The task is to find the share of Ta replaced by V at which TaN (WC type) has a mean nearest-neighbour distance of 2.08 Å, within 0.01 Å. I use LAK in VASP 6.6.1 for the calculations. You can choose among 0, 33.3, 66.7 and 100 %, since these are the settings at which runs can be done.

My first run, at 0 %, gives 2.25 Å. My first run already used a setting at one end of the range, and its value came out too high. That leaves only settings on one side, so I try 66.7 % next. It gives 2.12 Å.

The linear estimate from the last two runs is about 87 %. I use 100 %, the nearest available setting, which gives 2.07 Å. This meets the target of 2.08 Å within the tolerance, and the search stops.

All runs from this section appear in the table below, in the same order as I made them.

```json
[
  {"share replaced (%)": 0, "mean nearest-neighbour distance (Å)": 2.25},
  {"share replaced (%)": 66.7, "mean nearest-neighbour distance (Å)": 2.12},
  {"share replaced (%)": 100, "mean nearest-neighbour distance (Å)": 2.07}
]
```